The question here is at which strain along [010] under uniaxial stress the effective electron mass of BaTeF6 (Fdd2) reaches 3.66 mₑ, within 0.03 mₑ. I answered it with r2SCAN calculations in VASP. The set of possible settings is -2, -1, 0 and +1 %, and no others can be run.

The first calculation is at 0 %. The result is 3.73 mₑ. So far the value is too high. A single run cannot show the direction. The next run is at -1 %. It gives 3.56 mₑ. Between -1 % and 0 % there is no further setting. The target of 3.66 mₑ lies between their two results. Still, both are outside the tolerance. Of the two, 0 % comes closest with 3.73 mₑ. A linear estimate gives about -0.4 % for the target.